Search over biaxial strain in the (110) plane for LaNi2 (cubic Laves). Goal: volume per atom = 16.781 Å³ within 0.010 Å³. Runs: PBE, VASP 6.6.1. Runs are available only at -1, -0.5, 0, +0.5 and +1 %.

At 0 %: 16.708 Å³. Value so far is too low. Since stretching a crystal usually gives it more volume, the next setting is +0.5 %, which gives 16.784 Å³.

That meets the tolerance. No further runs needed. For reference: 16.781 Å³ exactly at about +0.480 % (interpolated).